# Finding a crystal with a set formation energy among crystals that contain tungsten

The question for this entry: which of 10 crystals that contain tungsten has a formation energy of −0.4512 eV/atom, within 0.0200 eV/atom? We calculate the formation energy with WC in SIESTA, one candidate at a time.

The table below lists the mean nearest-neighbour distance of each candidate, taken from earlier calculations.

| candidate | mean nearest-neighbour distance (Å) |
|---|---|
| AlNi2W (Heusler) | 2.5414 |
| TiNbW2C4 (Pmm2) | 2.1841 |
| ZrAlWC (P6_3mc) | 2.3287 |
| Al4CuW (I4/mmm) | 2.5915 |
| TiWTe8 (P422) | 2.8483 |
| TaWTe3Se (Pm) | 2.7222 |
| Hf2WC3 (I4/mmm) | 2.2185 |
| WO2 (rutile) | 1.9701 |
| NbW2MoC4 (Pmm2) | 2.1855 |
| NiW (P4/mmm) | 2.6342 |

Earlier results tell us that for crystals that contain tungsten, the formation energy is mostly higher when the mean nearest-neighbour distance is larger. That guides the choice here.

For NiW, the first candidate, the formation energy is 0.0601 eV/atom. Above target, so we go to ZrAlWC, whose mean nearest-neighbour distance is smaller at 2.3287 Å. Result: −0.4478 eV/atom. That is close enough to −0.4512 eV/atom, and this crystal is the one we were after.